Which strain along [0001] under uniaxial stress brings the volume per atom of WN (P6_3mc) to 9.975 Å³, within 0.005 Å³? PBEsol calculations in VASP give the answer. The only available settings are -1, 0, +1 and +2 %.

First run at 0 %: 10.004 Å³.
The value so far is too high. Since stretching a crystal usually gives it more volume, the next run uses -1 %, which gives 9.977 Å³.
The result is within tolerance, which ends the search after two runs.